Matching a target ionisation energy within films with (010) faces that contain sulfur

Target: an ionisation energy of 5.68 eV, within 0.09 eV, among 11 films with (010) faces that contain sulfur. Candidates are computed in turn with PBE in VASP 6.6.1.

The table lists the mean nearest-neighbour distance of each candidate, as known from earlier calculations.

```
candidate       crystal structure                   film  mean nearest-neighbour distance (Å)
AlAgSeS(010)                   Cc                  4.2 Å                                 2.34
Si4SO7(010)                     –  9 Å, S at the surface                                 1.63
K2TaAgS4(010)                Fddd                 13.5 Å                                 2.56
Zn3TeSeS(010)                  Cm                  6.1 Å                                 2.39
ZnCd2SeS2(010)               Imm2                  4.1 Å                                 2.41
ZrTiS4(010)                P2_1/m                  5.6 Å                                 2.35
BaSeS(010)                     Cc                  7.4 Å                                 2.58
Na2LaLuS4(010)               C2/m                  6.1 Å                                 2.70
ZnCd2Te2S(010)                 Cm                  6.6 Å                                 2.51
BaSnS2(010)                P2_1/c                  6.2 Å                                 2.70
GaCuSeS(010)                   Cc                  7.8 Å                                 2.29
```

Earlier results for films with (010) faces that contain sulfur show that a larger mean nearest-neighbour distance mostly goes with a lower ionisation energy, which guides the choice.

The first candidate, K2TaAgS4(010), gives 5.03 eV. Since the result falls short of the target, the next candidate is chosen with a smaller mean nearest-neighbour distance. This is AlAgSeS(010), with a mean nearest-neighbour distance of 2.34 Å, and its calculation yields 6.20 eV. Linear estimate: a mean nearest-neighbour distance of about 2.44 Å. Nearest remaining candidate ZnCd2SeS2(010) (2.41 Å), result 5.56 eV. The linear estimate from the last two results is a mean nearest-neighbour distance of about 2.40 Å. The closest remaining candidate is Zn3TeSeS(010), at 2.39 Å: 5.63 eV. This crystal is the one the search was looking for.